For Ti (P6/mmm), the strain along [0001] under uniaxial stress is varied until the volume per atom is 17.06 Å³ within 0.02 Å³. All runs use SCAN in GPAW 26.7.0. Calculations can be run at -1.5, -0.75, 0, +0.75 and +1.5 % only.

The search starts at 0 %, with a result of 16.91 Å³. The current value is too low. It is known that stretching a crystal usually gives it more volume. The next setting is therefore +1.5 %, giving 17.06 Å³. This is within the tolerance. The search is complete after two runs.